Which of 10 films with (110) faces that contain antimony has a surface energy of 0.54 J/m², within 0.03 J/m²? To answer this, the surface energy is calculated for one candidate at a time with PET-OMat-S in UPET 0.3.1.

The following table lists the mean nearest-neighbour distance of the candidates, drawn from calculations carried out earlier.

```
candidate       crystal structure    film  mean nearest-neighbour distance (Å)
CoOsSb4(110)                 P2/m  11.3 Å                                2.532
NbFeSb(110)          half-Heusler   6.2 Å                                2.523
IrSbS(110)                 Pmn2_1  12.1 Å                                2.440
AlSb(110)             zinc blende  11.0 Å                                2.683
TaCoSb(110)          half-Heusler   4.2 Å                                2.414
MnNiSb(110)          half-Heusler  10.3 Å                                2.505
Ni3Sn2Sb2(110)               C2/m  11.4 Å                                2.551
ZnSnSb2(110)                I-42d   8.9 Å                                2.714
InAlSb2(110)                I-42d   4.5 Å                                2.700
Li3Sb(110)                  Fm-3m  13.9 Å                                2.740
```

Among films with (110) faces that contain antimony, a larger mean nearest-neighbour distance has mostly gone with a lower surface energy in earlier results, and the choice of candidates is guided by this. Beginning with ZnSnSb2(110), the result is 0.43 J/m². Too low, so the search moves to a smaller mean nearest-neighbour distance. AlSb(110), at 2.683 Å, yields 0.55 J/m². The crystal sought has therefore been found, after two runs.